### AlCu (C2/m): choosing the biaxial strain in the (100) plane to obtain a given volume per atom

For AlCu (C2/m), the aim is a volume per atom of 14.438 Å³, within 0.020 Å³, and the quantity to be varied is the biaxial strain in the (100) plane. The calculations were carried out at the PET-OMat-S level in UPET 0.3.1. Calculations are, however, available only at 0, +0.8, +1.6 and +2.4 %, so the answer must be drawn from these settings alone.

At +1.6 %, the calculation yields 14.283 Å³. Because stretching a crystal usually gives it more volume, a value that is too low indicates which side of the range to explore. The next run, at +2.4 %, yields 14.444 Å³. The target of 14.438 Å³ is thereby met to within the tolerance, and the search stops here. Interpolation indicates that exactly 14.438 Å³ lies at about +2.370 %.